We seek, among 11 films with (001) faces that contain silicon, one with a work function of 4.4 eV (tolerance 0.1 eV). Candidates are calculated one by one with PBE in SIESTA.

Earlier calculations give the mean nearest-neighbour distance of each candidate, listed below.

```
candidate,crystal structure,film,mean nearest-neighbour distance (Å)
RuSi(001),P2_13,4.7 Å,2.41
Ni2PdSi3(001),–,"8 Å, Pd at the surface",2.31
PdSi(001),Pnma,9.1 Å,2.46
CoNi2Si3(001),–,"8 Å, Co at the surface",2.28
TiSi2(001),Cmcm,7.1 Å,2.48
Ni2SiGe(001),P2_1/m,5.8 Å,2.32
CoNiSiGe(001),P2_1,13.8 Å,2.35
NiSi(001),P2_13,4.5 Å,2.31
Ca3Sc2Si5(001),–,"10 Å, Sc at the surface",2.70
BaSi(001),Cmcm,8.3 Å,2.90
MgAlCuSi(001),–,"7 Å, Si at the surface",2.48
```

For films with (001) faces that contain silicon, earlier results show the work function is mostly smaller where the mean nearest-neighbour distance is larger. That points the way.

First, MgAlCuSi(001): 3.2 eV.

Too low. We therefore take CoNi2Si3(001), whose mean nearest-neighbour distance is smaller (2.28 Å), and obtain 4.4 eV.

That is close enough to the target, so this crystal is the answer.